The task is to find the share of Co replaced by Ni that brings the volume per atom of LiCo2Ge (Heusler) to 10.97 Å³, within 0.02 Å³, with PBEsol calculations in the unnamed plane-wave code. No settings other than 0, 33.3, 50, 83.3 and 100 % were accessible to the calculations.

The initial run at 83.3 % yields 10.89 Å³. This is too low, and a single run does not show which way to go, so a second run is made at 100 %. It gives 10.97 Å³. With this value inside the tolerance, no further runs are needed.